At which biaxial strain in the (001) plane does the volume per atom of HfTiSi2 (Pmc2_1) come to 15.851 Å³, within 0.040 Å³? I settle this with LDA calculations in VASP 6.6.1. The set of settings I can compute is fixed to 0, +1.5, +3 and +4.5 %, and no other setting can be checked.

At 0 %, the first calculation yields 15.343 Å³.

So far the value is too low. It is known that stretching a crystal usually gives it more volume. I therefore choose +3 % as the next setting and obtain 15.877 Å³.

That meets the target of 15.851 Å³ within the tolerance, and the search ends after two runs.